Our target is a density of 9.01 g/cm³ for CoNi3 (Cmmm), with a tolerance of 0.02 g/cm³. The setting we vary is the biaxial strain in the (001) plane, and each run uses MACE-MPA-0 in MACE. Only the settings -2, -1, 0, +1 and +2 % can be used for runs.

The search begins with a run at 0 %, which gives 8.91 g/cm³. The current value is too low. Since stretching a crystal usually lowers its density, the next setting has to lie on the side that corrects this, which is -1 %. It gives 9.02 g/cm³. With that, the target is reached within the tolerance and the workflow stops. From interpolation between the runs, the setting for exactly 9.01 g/cm³ is about -0.91 %.